Goal: find the biaxial strain in the (110) plane at which the volume per atom of GaAs (zinc blende) equals 23.618 Å³ to within 0.050 Å³. Method: PBE calculations in GPAW 26.7.0. For this question, the set of allowed settings is fixed: -1.5, -0.75, 0, +0.75 and +1.5 %.

Run 1 is at 0 % and gives 23.986 Å³.

At this point the result is too high. It is known that stretching a crystal usually gives it more volume. Applying this, the next setting is −0.75 %, and the run gives 23.727 Å³.

The direction was right, but the step was too small. A run at −1.5 %, further in the same direction, gives 23.476 Å³.

The target of 23.618 Å³ lies between the results of −1.5 % and −0.75 %. These two settings are neighbours, so there is nothing left to try between them, and neither result is within the tolerance. The closer result belongs to −0.75 %, at 23.727 Å³. By linear interpolation, the target would be reached at about −1.08 %.

The runs described in this section appear in the table below, in the order in which they were carried out.

\begin{tabular}{lr}
\hline
strain (\%) & volume per atom (Å³) \\
\hline
0 & 23.986 \\
-0.75 & 23.727 \\
-1.5 & 23.476 \\
\hline
\end{tabular}